At which strain along [010] under uniaxial stress does the transverse strain of TaSeN (P2_1/c) come to 0.343 %, within 0.070 %? Calculations with PET-MAD-S 1.6 in UPET answer this. The settings that can be run are -1.6, -0.8, +0.8 and +1.6 %, and nothing in between.

We start at +1.6 % and obtain −0.708 %. So far the result is too low, and it is known that a crystal that is stretched in one direction usually shrinks across it. The search therefore continues with +0.8 % and obtains −0.370 %. Taking a straight line through the last two points, the target falls at about −0.89 %. Running at the nearest setting, −0.8 %, gives 0.315 %. The target of 0.343 % is now met within the tolerance, and the search is complete.